Searching crystals of space group P-43m for a wanted maximum zone-centre phonon frequency without LO shift

Among 11 crystals of space group P-43m, the aim is one with a maximum zone-centre phonon frequency without LO shift of 366.42 cm⁻¹, within 10.00 cm⁻¹. Candidates are calculated one after another with PET-MAD-S 1.6 in UPET 0.3.1. Earlier calculations already give the volume per atom of every candidate. They are listed below.

| candidate | volume per atom (Å³) |
|---|---|
| Y4P2Te3 | 36.21 |
| Al4Sb3As | 27.81 |
| GaB3P4 | 13.60 |
| Au4AsF | 23.94 |
| Ge7C | 19.67 |
| Cu4SnAs4 | 20.47 |
| AlBi3N4 | 17.73 |
| Mg4Cl5F3 | 16.99 |
| Ta4Ge3C | 21.23 |
| Zr4PdPt3Ge4 | 19.58 |
| InB3Sb4 | 21.91 |

Earlier results for crystals of space group P-43m show that those with a larger volume per atom mostly have a lower maximum zone-centre phonon frequency without LO shift. I used this to choose the candidates.

For Cu4SnAs4, the first candidate, the result is 262.73 cm⁻¹.

Since the value is too low, the next choice is Mg4Cl5F3, whose volume per atom is smaller at 16.99 Å³. The result is 362.25 cm⁻¹.

That meets the target of 366.42 cm⁻¹, and the search stops after two runs.